For Al6GaN7 (R3m), the pressure is varied until the calculated volume per atom equals 10.1 Å³ within 0.1 Å³. All runs use PBEsol in VASP 6.6.1. Calculations are available only at the following settings: 0, 5, 10 and 20 GPa.

The search begins at 0 GPa, which gives 10.6 Å³. With the result too high, the next setting is chosen on the side indicated by physics: pressure lowers the volume per atom. The run at 10 GPa returns 10.1 Å³. This meets the tolerance, and the search is complete after two runs.